We want the mean nearest-neighbour distance of Co2Rh (P-6m2) to come to 2.488 Å, give or take 0.002 Å, and we look for the strain along [0001] under uniaxial stress that does this. Each run is a MACE-MPA-0 calculation in MACE. Keep in mind that runs are possible only at -2, -1, 0, +1 and +2 %.

The starting run at 0 % comes out at 2.515 Å.

The value so far is too high. Since stretching a crystal usually moves its atoms apart, the next run uses −2 %, which gives 2.487 Å.

This matches the target of 2.488 Å within the tolerance, so the search stops after two runs.

Interpolated between the runs, exactly 2.488 Å corresponds to about −1.93 %.